# Determining the share of Pd replaced by Pt needed for a given lattice parameter c of Ti2Pd (I4/mmm)

The task is to find the share of Pd replaced by Pt at which Ti2Pd (I4/mmm) has a lattice parameter c of 9.897 Å, allowing a deviation of 0.003 Å. To do so, we perform calculations with r2SCAN+D3(BJ)-ATM in the unnamed code. The calculations can be carried out only at the following settings: 0, 5.56, 11.11 and 20 %.

We begin at 20 % and obtain 9.836 Å. With the first run at an end of the range and its result too low, the remaining candidates lie on one side. 11.11 % is run next and gives 9.862 Å.

The change went the right way but fell short. A further step, to 5.56 %, yields 9.870 Å. The last step went in the right direction but not far enough, so we go further, to 0 %. This gives 9.895 Å. With this result the target is met within the tolerance. In total the search required four runs.

For reference, every run from the preceding steps is collected in the following table, in the order of execution.

| share replaced (%) | c (Å) |
|---|---|
| 20 | 9.836 |
| 11.11 | 9.862 |
| 5.56 | 9.870 |
| 0 | 9.895 |